Which of 11 crystals of space group P-4m2 has a density of states near the Fermi level of 1.04 states/eV per atom, within 0.03 states/eV per atom? We calculate the density of states near the Fermi level one candidate at a time with r2SCAN in VASP 6.6.1.

The table lists the volume per atom for every candidate, taken from previous calculations.

| candidate | volume per atom (Å³) |
|---|---|
| Li3MgIn4 | 21.11 |
| NbIr2Mo5 | 15.64 |
| SnPb3 | 40.30 |
| TaIr2Mo5 | 15.66 |
| Si7C | 17.36 |
| SiPb3 | 35.85 |
| Mg2Co3Pt3C2 | 12.85 |
| Ca3Hf3Cd2C2 | 21.20 |
| GePb3 | 36.81 |
| TaSiGe2 | 23.18 |
| Sr3Hf3In2C2 | 23.21 |

The choice of the next candidate follows a trend seen in earlier results for crystals of space group P-4m2: a larger volume per atom mostly accompanies a lower density of states near the Fermi level.

We start with Li3MgIn4, which gives 0.33 states/eV per atom. This is too low, so a crystal with a smaller volume per atom follows: NbIr2Mo5, with 15.64 Å³. It gives 1.06 states/eV per atom. This crystal meets the target of 1.04 states/eV per atom within the tolerance, so the search stops here.